### NbB2 (P6/mmm): choice of pressure for a target transverse speed of sound

For NbB2 (P6/mmm), the pressure is varied until the transverse speed of sound comes within 0.007 km/s of 5.639 km/s. All runs use PBEsol in VASP. No setting other than 0, 2, 4, 6 and 8 GPa is open for a run.

At 0 GPa, the first result is 5.618 km/s. The search began at the end of the range. That first value was too low. So the remaining settings all lie on one side. Next comes 2 GPa, which gives 5.655 km/s. 0 GPa and 2 GPa are neighbouring settings. The target of 5.639 km/s lies between their results. Neither result is within the tolerance. The closer one is 2 GPa, with 5.655 km/s. A straight line between the two results reaches 5.639 km/s at about 1.1 GPa.